### Exercise: adjusting the pressure to set the band gap of GaN (wurtzite)

The task is to find the pressure at which GaN (wurtzite) has a band gap of 3.72 eV, within 0.02 eV. The calculations are carried out with PBE0@PBE in GPAW. The crystal structures had been relaxed with PBE before these calculations were carried out. The runs are restricted to 0, 3, 6 and 9 GPa, and no other settings can be used.

A first run at 0 GPa yields 3.57 eV.

At the extreme setting the value is too low. With no setting further out to try, the search has to continue on the opposite side, and 3 GPa is the next candidate. Its result is 3.72 eV.

The target of 3.72 eV is met within the tolerance, and the search ends here.